The question is at which biaxial strain in the (001) plane the band gap of HfTi3O8 (C222) reaches 2.155 eV, within 0.007 eV. We answer it with PBEsol calculations in Quantum ESPRESSO 7.5. Any run has to use one of -3, -2, -1 and 0 %. Settings in between are not available.

We start at 0 % and get 2.296 eV.

The first run used an end of the available range and gave a value above the target. Only settings on one side remain, so -2 % is run next. It gives 2.211 eV.

A linear estimate through the last two runs points to about -3.3 %. We run the nearest setting, -3 %, and obtain 2.153 eV.

That is inside the tolerance. No further runs are needed.